Among 10 crystals that contain cadmium, we are looking for one with a band gap of 1.67 eV, within 0.07 eV. We compute the band gap for one crystal after another, using HSE06+D3(BJ)-ATM in the unnamed plane-wave code. We took the structures as relaxed with PBE and did not relax them again.

For every candidate we already know the mean atomic mass, listed below.

\begin{tabular}{lrr}
\hline
candidate & structure & mean atomic mass (u) \\
\hline
Ba2Cd2BiAsF2 & P4mm & 103 \\
BaCdBiF & P4/nmm & 119 \\
ScAl2InCd2O8 & Pm & 40 \\
ZnCd3O4 & P-43m & 58 \\
BaCdAsF & P4/nmm & 86 \\
Ba2Cd2BiAsF2 & P2\_1/m & 103 \\
CdHgTeS & R3m & 118 \\
ZnCdTeSe & R3m & 96 \\
Zn3CdSe2S2 & P3m1 & 66 \\
MgZn2Cd2S5 & R3m & 54 \\
\hline
\end{tabular}

We can use a trend from earlier results: among crystals that contain cadmium, when the mean atomic mass goes up, the band gap mostly goes down. So when the band gap should be smaller, we pick a candidate whose mean atomic mass is higher.

We begin with BaCdBiF. The calculation gives 0.81 eV.

With the value below the target, ZnCdTeSe is tried next for its lower mean atomic mass of 96 u. The result is 1.54 eV.

The linear estimate from the last two results is a mean atomic mass of about 92 u. We take BaCdAsF (86 u), the closest one left, and get 1.68 eV.

This is the crystal we were looking for, so the search ends here.